At which thickness of a film with (110) faces does the ionisation energy of InP (zinc blende) reach 5.12 eV, within 0.01 eV? I answer this with PBE calculations in SIESTA. Only the following settings can be used for a run: 4.2, 8.4, 12.6 and 16.8 Å.

The run at 16.8 Å comes first and gives 5.10 eV.

Because the first run, at the end of the range, gave a value that was too low, I could only move in one direction. I chose 12.6 Å and obtained 5.12 eV.

The search is complete after two runs, as the result falls within the tolerance.